We want to find the strain along [001] under uniaxial stress at which RbKHgO2 (I4mm) has a mean nearest-neighbour distance of 2.26 Å, to within 0.01 Å. The calculations use PBE in VASP. In this set of calculations, runs are possible at -2.4, -1.2, 0, +1.2 and +2.4 % and nowhere in between.

A first run at -1.2 % comes out at 2.28 Å.

The current value is too high. From physics, stretching a crystal usually moves its atoms apart, so the search moves on to -2.4 %. The result is 2.26 Å.

This lands close enough to 2.26 Å, and we stop.